At which biaxial strain in the (11-20) plane does the strain normal to the plane of Te (P3_121) come to 0.66 %, give or take 0.10 %? We answer this with PBE+D3(BJ) runs in ABINIT. The available settings are limited to -1.5, -0.75, +0.75 and +1.5 %, and the answer must be sought among these.

At -1.5 % the first run comes out at 1.28 %. With the value too high and knowing that a crystal that is stretched in a plane usually gets thinner across it, we step over to +0.75 %. That run gives -0.60 %. Going by a linear estimate, about -0.76 %. The nearest setting is -0.75 %, giving 0.61 %. That matches 0.66 % within the tolerance. Search finished.

All runs so far, in the order we ran them:

```
strain (%)  normal strain (%)
-1.5                     1.28
0.75                    -0.60
-0.75                    0.61
```